Candidates: 10 crystals of space group P2_1/c. Wanted: a transverse speed of sound of 1.439 km/s, tolerance 0.100 km/s. The transverse speed of sound is computed candidate by candidate with PET-OMat-S in UPET.

The mean atomic mass is already known for every candidate:

\begin{tabular}{lr}
\hline
candidate & mean atomic mass (u) \\
\hline
RuOsP4 & 69 \\
K2SnI6 & 106 \\
Mn2AsP & 54 \\
HfO2 & 70 \\
TiNbS4 & 45 \\
SrVAs2 & 72 \\
CrSe2O6 & 34 \\
TiO2 & 27 \\
ZrO2 & 41 \\
MgAs2P2 & 47 \\
\hline
\end{tabular}

For crystals of space group P2_1/c, earlier results link mean atomic mass and transverse speed of sound. A higher mean atomic mass mostly means a lower transverse speed of sound. The next candidate is chosen on that basis.

The first candidate is K2SnI6. Its transverse speed of sound comes out as 0.691 km/s.

The value is too low, so the search moves to a lower mean atomic mass. SrVAs2 has 72 u, and its result is 1.421 km/s.

The target was 1.439 km/s. This crystal meets it. No further candidates are needed.